At which biaxial strain in the (001) plane does GeSnO3 (C2/m) reach an effective hole mass of 0.509 mₑ, within 0.004 mₑ? We answer that by running rev-vdW-DF2 calculations in VASP 6.6.1. Keep in mind that the choices are -1.5, -0.75, 0, +0.75 and +1.5 %. We can't do a run at any other setting.

At 0 %, the result is 0.489 mₑ. The value is below the target, but one run doesn't tell us which way to move. At -0.75 % we get 0.470 mₑ. If you draw a straight line through the last two points, it reaches the target near +0.79 %. So we go to +0.75 %, the closest available, and get 0.511 mₑ. This is close enough to 0.509 mₑ, within the tolerance, so the search is done after three runs.